Among 9 crystals that contain aluminium, we searched for one with a formation energy of -0.53 eV/atom, within 0.10 eV/atom, calculating one candidate at a time with VASP 6.6.1 at the PBEsol level. From earlier calculations, the volume per atom is available for all candidates. These values are listed below.

| candidate | structure | volume per atom (Å³) |
|---|---|---|
| MgZnAlGa3O8 | R3m | 10.196 |
| AlW | Cmmm | 15.087 |
| Al4AsN3 | Amm2 | 13.003 |
| Al4CuIr | Cmmm | 16.491 |
| LaAlO3 | R3 | 12.370 |
| SrCaTaAlO6 | F-43m | 11.522 |
| Zn2AlCuTe4 | Ama2 | 27.466 |
| Al2B2SbN3 | Cm | 13.575 |
| Al4AsP3 | I-42m | 21.048 |

The choice among the candidates is guided by earlier results for crystals that contain aluminium, in which a larger volume per atom mostly came with a higher formation energy.

1. For the first candidate, SrCaTaAlO6, the calculation gives -3.17 eV/atom.
2. As the result is too low, Al4AsP3 was taken next because of its larger volume per atom, 21.048 Å³, and it gives -0.54 eV/atom.

Since this lies within the tolerance, this crystal is the one that was looked for, and two runs were needed in all.